Which biaxial strain in the (0001) plane puts the density of WS2 (R3m) at 8.65 g/cm³, within 0.03 g/cm³? Calculations with LDA in SIESTA settle it. Runs are only available at -4.5, -3, -1.5 and 0 %.

First run at 0 %, result 8.13 g/cm³. So far the result is too low. Because stretching a crystal usually lowers its density, the setting moves to −1.5 %, which gives 8.30 g/cm³. A linear estimate from the last two runs points to about −4.6 %, so I ran the nearest setting, −4.5 %: 8.66 g/cm³. That is within the tolerance, so the search stops here.

The table lists every run from above in the order it was made.

<table>
<tr><th>strain (%)</th><th>density (g/cm³)</th></tr>
<tr><td>0</td><td>8.13</td></tr>
<tr><td>−1.5</td><td>8.30</td></tr>
<tr><td>−4.5</td><td>8.66</td></tr>
</table>